The task was to set the pressure so that Na4IrO4 (I4/m) had a minimum optical phonon frequency of 152.4 cm⁻¹, within 1.0 cm⁻¹. Calculations with PET-OMAD-S in UPET answered it. Runs were possible only at 0, 5, 10 and 15 GPa.

The first run was at 10 GPa. It gave 172.6 cm⁻¹. The value lay above the target. One run could not tell us which way to move. At 5 GPa, we got 170.4 cm⁻¹. That moved toward the target, but too little. We went further, to 0 GPa. It gave 151.8 cm⁻¹. This lay within the tolerance of the target, so we stopped.